The question was which of 10 crystals that contain yttrium has a mean nearest-neighbour distance of 2.3952 Å, to within 0.0400 Å. I calculated the mean nearest-neighbour distance for one candidate at a time with r2SCAN in the unnamed code.

For guidance, the table below gives the known mean atomic mass of each candidate.

| candidate | structure | mean atomic mass (u) |
|---|---|---|
| YTaO4 | P2_1 | 55.64 |
| Y4Zn2CuIr | R-3m | 92.77 |
| Y2ScGaN4 | R3m | 43.56 |
| La2YSc3O9 | P4/mmm | 43.04 |
| YInN2 | P4/mmm | 57.94 |
| Y4AlGaAs6 | P3m1 | 75.16 |
| Sr2YInTe5 | Cmc2_1 | 113.00 |
| Y4CdAgHg2 | R-3m | 122.14 |
| YGaPt2 | P6_3/mmc | 137.20 |
| YScNb2O8 | P2 | 37.31 |

Past results for crystals that contain yttrium show the mean atomic mass and mean nearest-neighbour distance rising together for the most part, with a higher mean atomic mass generally meaning a larger mean nearest-neighbour distance. That shaped the order of the search.

For La2YSc3O9, the first candidate, the mean nearest-neighbour distance came out as 2.1723 Å. Too low, so I moved to a crystal with a higher mean atomic mass, namely YInN2 (57.94 u), which gave 2.3947 Å. With 2.3947 Å, YInN2 is within range of 2.3952 Å, which ended the search after two runs.